Among 11 films that contain aluminium, the aim is one with an electron affinity of 3.96 eV, give or take 0.08 eV. The electron affinity is calculated with HSE03 in VASP for one candidate after another. Structural relaxation was done beforehand, with r2SCAN.

Previous calculations supply the band gap for all of the candidates, collected here.

| candidate | crystal structure | film | band gap (eV) |
|---|---|---|---|
| Al2In3As5(11-20) | R3m | 6.3 Å | 0.882 |
| Al2InSb3(010) | Imm2 | 6.7 Å | 0.379 |
| Al2Ga3As5(100) | I-4m2 | 6.0 Å | 0.735 |
| AlGaPN(11-20) | P3m1 | 8.7 Å | 1.350 |
| AlSiP3(001) | Pnma | 6.1 Å | 1.677 |
| Al3GaInP5(11-20) | R3m | 3.9 Å | 2.693 |
| AlGaIn3P5(11-20) | R3m | 4.0 Å | 2.470 |
| AlGa2B3N6(010) | Cm | 4.3 Å | 1.655 |
| Sc4AlN5(010) | Immm | 4.4 Å | 1.685 |
| Sc3AlN4(010) | C2/m | 4.6 Å | 1.125 |
| AlP(110) | zinc blende | 13.5 Å | 1.610 |

Guided by earlier results for films that contain aluminium, the search relies on the finding that those with a larger band gap mostly show a smaller electron affinity.

To begin, Sc4AlN5(010) is calculated. Its electron affinity is 2.26 eV.

To bring the value up, a crystal with a smaller band gap is chosen: Al2InSb3(010), at 0.379 eV. It gives 4.69 eV.

The last two points suggest, along a straight line, a band gap near 0.771 eV. Among those left, Al2Ga3As5(100) is closest at 0.735 eV, and its result is 4.75 eV.

The result for Al2Ga3As5(100) moved away from the target, against the rule of thumb, so band gap is not all that counts. The search goes on. Since the value is above the target, AlGaPN(11-20) follows, its band gap of 1.350 eV being larger. It returns 3.95 eV.

This is the crystal the search was looking for, found after four runs.